Search over share of S replaced by Se for a target transverse speed of sound of K2S (antifluorite)

At which share of S replaced by Se does the transverse speed of sound of K2S (antifluorite) reach 1.95 km/s, within 0.03 km/s? Calculations with PET-OMAD-S in UPET are used to find it. The available settings are 0, 25, 50, 75 and 100 %, and runs at any other setting are not possible.

A first calculation at 25 % yields 2.24 km/s. Since one run cannot show the direction, and the value is above the target, the next run is at 50 %. It yields 2.12 km/s. A linear estimate from the last two runs puts the target near 85 %. The next run is at 75 %, the closest setting available, and gives 1.94 km/s. That meets the target of 1.95 km/s. Search complete.